Which of 13 films that contain phosphorus reaches an ionisation energy of 5.6 eV? A deviation of up to 0.1 eV is accepted. The candidates are calculated one after the other, using LDA in SIESTA.

Known values of the mean nearest-neighbour distance from earlier calculations are listed for all candidates.

```
candidate            crystal structure                     film  mean nearest-neighbour distance (Å)
Ga3AsP2(010)                      Imm2                   11.7 Å                               2.3538
Al4PN3(11-20)                     P3m1                    4.9 Å                               1.8908
Na3P(0001)                    P6_3/mmc                   17.5 Å                               2.8291
AlP(10-10)                    wurtzite                   13.4 Å                               2.3270
NaSnP(11-20)                    P6_3mc                    5.8 Å                               2.6134
Ba2PCl(11-20)                     R-3m                   11.4 Å                               3.0645
Ca4SbPO(100)                      I4mm                    9.1 Å                               2.4945
Ga3As2P(11-20)                    P3m1                    5.9 Å                               2.3881
YPO4(100)                            –   10 Å, O at the surface                               1.6627
Y3P3S2O10(100)                       –   10 Å, S at the surface                               1.7226
InP(10-10)                    wurtzite                   10.9 Å                               2.5015
Al2Ga2In2As3P3(100)                  –    8 Å, P at the surface                               2.4128
Y3P3Se2O10(100)                      –  10 Å, Se at the surface                               1.7401
```

Guide for the search: earlier results for films that contain phosphorus. In these, the ionisation energy is mostly lower where the mean nearest-neighbour distance is larger.

The first calculation is for Ba2PCl(11-20). The result is 2.7 eV. Too low. The next pick is AlP(10-10), whose mean nearest-neighbour distance is smaller, at 2.3270 Å. It gives 5.6 eV. This crystal is the one sought. The search ends after two runs.